For Mg3ZnSe4 (Cm), the density should reach 2.442 g/cm³, give or take 0.060 g/cm³. The setting varied is the share of Se replaced by S, and each run uses PBE in VASP. Runs are available only at the following settings: 0, 25, 50, 75 and 100 %.

Starting at 25 %, the calculation gives 3.369 g/cm³. The value is above the target, and a single run cannot tell the direction. A second run at 50 % gives 3.097 g/cm³. The last step went the right way but not far enough, so the next run goes further, to 75 %. It gives 2.801 g/cm³. The direction was right, but the step was too small. At 100 %, further along, the result is 2.477 g/cm³. That is within the tolerance of the target, so the search ends after four runs in total.